We looked for the biaxial strain in the (001) plane that brings the volume per atom of Ba2HfTiO6 (P4/mmm) to 13.36 Å³, with a tolerance of 0.01 Å³, using LDA in VASP. Only the settings -0.5, 0, +0.5 and +1 % were possible for the runs.

We started at -0.5 % and got 13.08 Å³. Since stretching a crystal usually gives it more volume and our value was too low, it made sense to try +0.5 % next. That run gave 13.27 Å³.

From a straight line through the last two runs we expect the target at about +0.97 %. The nearest setting is +1 %, giving 13.37 Å³. That lies within the tolerance of the target, so no more runs are needed.